The aim is to find the share of O replaced by S that brings the formation energy of WMoO4 (Cmmm) to -1.464 eV/atom within 0.080 eV/atom. We calculate this with r2SCAN in VASP 6.6.1. We compute this quantity only at 0, 25, 50, 75 and 100 %.

Starting at 50 %, we obtain a value of -1.158 eV/atom. The value exceeds the target. Since one run does not reveal the direction, we calculate a second point at 100 % and obtain -0.536 eV/atom. From a linear estimate, the target lies at about 25 %. The nearest setting we can use is 25 %, and it yields -1.520 eV/atom. The result meets the tolerance, and no further runs are needed.